## The biaxial strain in the (100) plane at which RbAgO (I4/mmm) attains a given density

The question is at which biaxial strain in the (100) plane the density of RbAgO (I4/mmm) reaches 4.87 g/cm³, within 0.01 g/cm³. Calculations with WC in SIESTA provide the answer. Calculations are available only at -1.5, -1, -0.5 and 0 %, so the search is confined to these settings.

A first run at 0 % produces 4.84 g/cm³. It is known that stretching a crystal usually lowers its density. As the result so far was too low, the search continued with −1 %, yielding 4.91 g/cm³.

Drawing a straight line through the last two points suggests a setting of about −0.43 %. The calculation at −0.5 %, the nearest possible value, gives 4.88 g/cm³. This lies within the tolerance, and the search ended there.